Goal: a volume per atom of 12.286 Å³ ± 0.070 Å³ for Ca2TaBiO6 (P2_1/c), by varying the pressure. Calculations: PBEsol, VASP. Runs are possible only at 0, 4, 8 and 16 GPa.

First, at 0 GPa, the result is 13.763 Å³. Because pressure lowers the volume per atom, a value that is too high calls for 8 GPa. Result: 12.928 Å³.

Drawing a straight line through the last two results gives roughly 14.2 GPa. The closest setting, 16 GPa, yields 12.325 Å³. This matches 12.286 Å³ within the tolerance. The search ends after three runs.

Here are the runs in the order they were carried out.

```
pressure (GPa)  volume per atom (Å³)
0                             13.763
8                             12.928
16                            12.325
```